## Finding the biaxial strain in its plane that gives WTeSe (single layer) a chosen band gap

For WTeSe (single layer) we are looking for the biaxial strain in its plane that gives a band gap of 1.255 eV, with a tolerance of 0.010 eV. The calculations use r2SCAN+rVV10 in VASP 6.6.1. The geometry of each crystal comes from an earlier relaxation with PBEsol. The list of possible settings is short: -2.4, -1.2, 0, +1.2 and +2.4 %. Nothing outside that list can be run.

The first run is at 0 %, and it gives 1.363 eV. The result is too high, and we need a second point to know which way to move. At +1.2 % we get 1.258 eV. That is within the tolerance, and the search stops after two runs.